## Selection of a crystal by longitudinal speed of sound from crystals that contain silver

Among 8 crystals that contain silver, we search for one with a longitudinal speed of sound of 3.459 km/s, within 0.040 km/s. Candidates are calculated one at a time with BEEF-vdW in VASP. The candidates, with their known mean atomic mass:

```
candidate            mean atomic mass (u)
TlAgS2 (I-42d)                      94.09
Mg2AlAgSe4 (I-42m)                  62.42
InAgS2 (I-42d)                      71.70
AlAgTe2 (I-42d)                     97.51
AgHgSCl (Pmma)                      93.99
Al2CuAgTe4 (I-4)                    91.97
InTlAg2S4 (I-4)                     82.90
Al4Co2AgRu (I4/mmm)                 54.34
```

In crystals that contain silver, earlier results link a higher mean atomic mass mostly to a lower longitudinal speed of sound. This trend guides which candidate comes next.

The first candidate is TlAgS2, with a longitudinal speed of sound of 3.159 km/s. This is too low, so a crystal with a lower mean atomic mass is next: AgHgSCl, at 93.99 u. It gives 2.195 km/s. AgHgSCl takes the result further from the target, contrary to expectation from its mean atomic mass. Other factors matter, and the search continues. Since the value falls short of the target, InTlAg2S4 follows, with a lower mean atomic mass (82.90 u) and a result of 3.432 km/s. With the target of 3.459 km/s met within tolerance, this crystal ends the search. In total, three runs were made.